Which of 8 crystals that contain gallium has a minimum optical phonon frequency of 32.8 cm⁻¹, within 6.0 cm⁻¹? The minimum optical phonon frequency was calculated with PBE in VASP 6.6.1, one candidate at a time.

For reference, here is the mean nearest-neighbour distance of every candidate, taken from previous calculations.

\begin{tabular}{lrr}
\hline
candidate & structure & mean nearest-neighbour distance (Å) \\
\hline
YGaN2 & P-4m2 & 2.091 \\
Mn3GaN & Pm-3m & 2.043 \\
GaAuSi & half-Heusler & 2.641 \\
Ga3Sn & Cm & 2.602 \\
ScGaN2 & P-4m2 & 2.029 \\
ScAl2GaO6 & R3 & 1.917 \\
Ga2InSb3 & P6\_3mc & 2.727 \\
Cr3GaN & Pm-3m & 2.069 \\
\hline
\end{tabular}

For crystals that contain gallium, previous calculations suggest a simple rule: where the mean nearest-neighbour distance is larger, the minimum optical phonon frequency is mostly lower. The next candidate is picked accordingly.

1. The first candidate is ScGaN2, whose minimum optical phonon frequency comes out at 194.3 cm⁻¹.
2. Above the target, so the search turns to a larger mean nearest-neighbour distance. For Ga2InSb3, with a mean nearest-neighbour distance of 2.727 Å, the result is 24.8 cm⁻¹.
3. A straight line through the last two results puts the target at a mean nearest-neighbour distance of about 2.694 Å. Of the crystals left, GaAuSi comes nearest (2.641 Å), and it gives 78.8 cm⁻¹.

The search ends without a crystal to report. Its rule and the results so far say the mean nearest-neighbour distance should lie between 2.641 Å and 2.727 Å, yet every candidate left untried falls outside that range. The nearest result was 24.8 cm⁻¹, for Ga2InSb3. The target had been 32.8 cm⁻¹, and three runs were made in total.